Searching crystals of space group Pma2 for a target band gap

The aim is to find, among 10 crystals of space group Pma2, one with a band gap of 1.4 eV (tolerance 0.1 eV). Candidates are calculated one by one using PBEsol in Quantum ESPRESSO 7.5. Known values of mean atomic mass for all candidates:

```
candidate	mean atomic mass (u)
LaTe2	131
HfZnCd	119
SrPbO2	82
La2CuAuSe4	107
SrHfMo2P6	64
NaAgH2O2	27
Ga2Tl2TeSeS2	102
Ga2Tl2SeS3	90
LiAgH2O2	25
Sc2TaNbFe2Ru2	85
```

Earlier work on crystals of space group Pma2 suggests that their mean atomic masses and band gaps mostly move in opposite directions, a higher mean atomic mass going with a smaller band gap. That guided the selection here.

The first candidate is Ga2Tl2TeSeS2, with a band gap of 0.3 eV.

The value is below the target, so NaAgH2O2 is chosen for its lower mean atomic mass of 27 u. Its result is 1.4 eV.

That matches 1.4 eV closely enough, so the search stops after two runs.